# Finding the biaxial strain in the (100) plane at which HfTaPd2Si4 (Pm) reaches a target volume per atom

The question is at which biaxial strain in the (100) plane the volume per atom of HfTaPd2Si4 (Pm) reaches 16.250 Å³, within 0.030 Å³. This can be answered with calculations using r2SCAN in VASP 6.6.1. Runs can be set up at -1, 0, +1 and +2 %, but not at any setting other than these.

Starting at 0 %, the calculation gives 15.865 Å³. The value so far is too low. Since stretching a crystal usually gives it more volume, the next setting to try is +1 %, which gives 16.058 Å³. Drawing a straight line through the last two points puts the target near +2.0 %. I used +2 %, the closest available setting, and got 16.244 Å³. That counts as a match for the target, and the search is finished after three runs.